Finding the strain along [001] under uniaxial stress that gives Si3GeSnC3 (Pm) a chosen volume per atom

This part searches for a value of the strain along [001] under uniaxial stress that brings the volume per atom of Si3GeSnC3 (Pm) to 14.163 Å³. Results within 0.010 Å³ count as a match. The method is PET-OMat-S, and the program is UPET 0.3.1. We were limited to runs at -0.75, 0, +0.75 and +1.5 %.

At 0 %, the first run gives 14.226 Å³.

So far the result is too high. Since stretching a crystal usually gives it more volume, the next setting should be −0.75 %. The run with −0.75 % gives 14.160 Å³.

This is within the tolerance. The search is complete.

Interpolation between the runs suggests that 14.163 Å³ is reached exactly at about −0.716 %.